## Screening of films that contain lithium for a target ionisation energy

The question was which of 14 films that contain lithium would reach an ionisation energy of 4.0 eV, to within 0.2 eV. To answer it, the ionisation energy was calculated for one candidate after another with HSE06@PBE, using GPAW. The crystal structures used here had been relaxed beforehand with PBE. The table below lists the band gap of each candidate, taken from earlier calculations.

```
candidate         crystal structure                     film  band gap (eV)
Li2ZrO3(010)                   C2/c                   13.6 Å            4.8
Li3As(11-20)                 P6/mmm                    4.5 Å            1.7
LiPbIO(010)                    C2/m                    6.1 Å            3.7
LiNbO3(10-11)                   R-3                   17.3 Å            5.6
Ca4LiGaAs4(010)                  Cm                    6.4 Å            0.9
Li3P(11-20)                P6_3/mmc                   10.6 Å            1.6
Li4BrCl3(10-10)                   –  14 Å, Br at the surface            5.9
KLi2PS4(100)                  I-42m                   16.3 Å            3.5
Na2LiGaAs2(110)                Cmce                   13.9 Å            1.3
LiMgP(10-10)                  P-62m                   17.0 Å            1.1
LiI(110)                          –   11 Å, I at the surface            4.5
Li2NbSbO6(11-20)                R-3                   10.4 Å            3.9
Li4IN(11-20)                   R-3m                    7.7 Å            2.7
LiBeP(100)                   P4/nmm                    5.4 Å            1.5
```

Earlier results for films that contain lithium showed that those with a larger band gap mostly had a higher ionisation energy, and this was used to guide the choice of candidates. First, LiMgP(10-10) was calculated, giving an ionisation energy of 4.3 eV. This was too high, so a crystal with a smaller band gap was chosen next: Ca4LiGaAs4(010), whose band gap was 0.9 eV. It gave 4.0 eV. This crystal was therefore the one sought, found after two runs.